We ask at which pressure the lattice parameter b of CoB (Pnma) reaches 3.037 Å, within 0.001 Å, and answer this with calculations using r2SCAN in VASP 6.6.1. Runs are available at 0, 2.5, 5 and 10 GPa and at no other settings.

We begin at 0 GPa and obtain 3.044 Å. The value so far is too high. Since pressure usually shortens the lattice parameters, the search moves to 2.5 GPa, which gives 3.037 Å. The value now falls within the tolerance, which ends the search after two runs.